**A screen of crystals that contain ruthenium by density of states near the Fermi level**

The search covers 15 crystals that contain ruthenium, looking for a density of states near the Fermi level of 0.476 states/eV per atom with a tolerance of 0.030 states/eV per atom. Each candidate is calculated separately with r2SCAN in VASP 6.6.1. Before these calculations, the geometries were relaxed with PBEsol. The mean atomic mass of each candidate is already known and listed below.

```
candidate           mean atomic mass (u)
TiRu2W (P4/mmm)                   108.46
Ta4Ru2N3 (C2/m)                   107.55
RuPbS4 (Cmmm)                      72.75
TiRu6W (P4/mmm)                   104.77
RuP (Pnma)                         66.02
NiPtRuSi6 (Imm2)                   58.15
CoNiPtRu (Pmmm)                   103.44
PdRuSi (P-62m)                     78.52
LaRu2BiO6 (P4/mmm)                 64.60
Sr2ZrRuO6 (Amm2)                   46.35
Co2Ni3Ru3 (P-4m2)                  74.64
CoRu8 (I4/mmm)                     96.39
HfRuP (P-62m)                     103.51
SrZrRuPbO6 (Pmmm)                  58.31
CoPdPtRu (Pmmm)                   115.38
```

Earlier results for crystals that contain ruthenium show that those with a higher mean atomic mass mostly have a higher density of states near the Fermi level, and this guides the choice of candidates.

The first candidate is HfRuP, with a density of states near the Fermi level of 0.563 states/eV per atom. The next candidate, CoRu8, has a lower mean atomic mass of 96.39 u, chosen because the last result was too high. Its result is 1.065 states/eV per atom. The step to CoRu8 led away from the target, against the rule of thumb, so the mean atomic mass cannot be the whole story. The search carries on. A value that is too high calls for a lower mean atomic mass, so Sr2ZrRuO6, whose mean atomic mass is 46.35 u, is calculated next, giving 0.192 states/eV per atom. From a linear estimate, the target should correspond to a mean atomic mass of about 62.63 u. Next is LaRu2BiO6, whose mean atomic mass of 64.60 u is nearest to that, giving 0.548 states/eV per atom. Following a straight line through the two latest results, the target lies at a mean atomic mass near 60.91 u, so SrZrRuPbO6 (58.31 u), the nearest remaining candidate, is tried and gives 0.461 states/eV per atom. This is the crystal that matches 0.476 states/eV per atom, found after five runs.